The share of Al replaced by Ge that gives Al2O3 (C2/m) a chosen maximum gap near the Fermi level

Here, r2SCAN calculations in the unnamed code locate the share of Al replaced by Ge that gives Al2O3 (C2/m) a maximum gap near the Fermi level of 4.11 eV to within 0.50 eV. A separate method, PBE, supplies the relaxed crystal structures used here. Only the settings 0, 8.33, 12.5 and 25 % are available for this search.

At 0 %, the first calculation gives 5.26 eV.

The first result, from a setting at the end of the range, lies above the target. The remaining settings all lie on one side, and the search picks 8.33 % from them. This run returns 2.60 eV. The settings 0 % and 8.33 % are neighbours, and the target of 4.11 eV lies between their results, but neither result falls within the tolerance. The closest is 0 %, with 5.26 eV. A straight line between the two results reaches the target at about 3.6 %.